## Screening crystals that contain oxygen for a given Debye temperature

The question here is which of 11 crystals that contain oxygen has a Debye temperature of 428 K, within 10 K. The Debye temperature was calculated with MACE-MPA-0 in MACE, for one candidate at a time. The table below lists the mean atomic mass of each candidate, which is already known.

| candidate | mean atomic mass (u) |
|---|---|
| Zr2GeSnO8 (I-42m) | 42 |
| Zr4H7O (P-43m) | 32 |
| Nb2RuWO8 (P-1) | 50 |
| Ti2GeSnO8 (Immm) | 35 |
| MgTi4CoO8 (F-43m) | 29 |
| La2ZnMo3O10 (I-4m2) | 49 |
| Cu3AgO2 (R-3m) | 55 |
| Na3PH6O7 (R3) | 13 |
| ScAlGa2O6 (R-3) | 31 |
| AlFe2BiO6 (R3) | 44 |
| Li4ZrHfO6 (C2) | 33 |

Earlier results for crystals that contain oxygen show that those with a higher mean atomic mass mostly have a lower Debye temperature. We use this to guide the choice of candidates.

A first calculation for ScAlGa2O6 gives 654 K.

Since the result is too high, we moved to a higher mean atomic mass and calculated Cu3AgO2 (55 u), obtaining 126 K.

A linear estimate from the last two results places the target near a mean atomic mass of 41 u. The closest remaining candidate is Zr2GeSnO8, at 42 u, which gives 491 K.

Fitting a straight line to the last two results gives a mean atomic mass of about 44 u for the target. The next candidate is AlFe2BiO6 (44 u), the nearest one remaining, which gives 454 K.

This is too high, so the next candidate should have a higher mean atomic mass. We chose La2ZnMo3O10, with a mean atomic mass of 49 u, which gives 355 K.

The search did not yield a suitable crystal for the target of 428 K. Based on the values obtained and the rule used to choose candidates, such a crystal should have a mean atomic mass between 44 u and 49 u. There is no untried candidate in this range. The nearest value was that of AlFe2BiO6, 454 K.